A target effective electron mass among crystals that contain lithium

Here 8 crystals that contain lithium are searched for an effective electron mass of 0.410 mₑ, within 0.010 mₑ, with one candidate at a time calculated by MS2 in GPAW. The crystal structures had been relaxed with PBEsol before these calculations. Values of the band gap for all candidates are available from earlier calculations and appear below.

```
candidate  structure  band gap (eV)
Li2HgGeO4     C222_1            1.7
KLi2CuO2        I4mm            2.9
LiScS2          R-3m            1.9
Li3Bi          Fm-3m            0.4
Li2ClF        P4/mmm            7.1
Li2TaNbO6      Fm-3m            2.3
LiAlF4          Cmmm            8.1
LiAsSe2           Cm            0.5
```

The choice is guided by earlier results for crystals that contain lithium: in these, a larger band gap mostly comes with a larger effective electron mass.

For LiAsSe2, the first candidate, the result is 0.089 mₑ.

Since the result is too low, the next candidate has a larger band gap. This is Li2TaNbO6, at 2.3 eV, and it gives 0.416 mₑ.

The crystal thus meets the target within the tolerance, and the search ended.